### Finding the biaxial strain in the (111) plane that gives Si (diamond) a set density

Goal: a density of 2.345 g/cm³ ± 0.007 g/cm³ for Si (diamond), by varying the biaxial strain in the (111) plane. Calculations: PET-MAD-S 1.6, UPET. Runs can be made at -2, -1, 0, +1 and +2 % only.

Start at 0 %, which gives 2.313 g/cm³. Because stretching a crystal usually lowers its density, a value that is too low calls for −2 %. Result: 2.383 g/cm³. The last two runs, joined by a straight line, point to about −0.9 %. At −1 %, the closest available, the result is 2.347 g/cm³. This matches 2.345 g/cm³ within the tolerance. The search ends after three runs.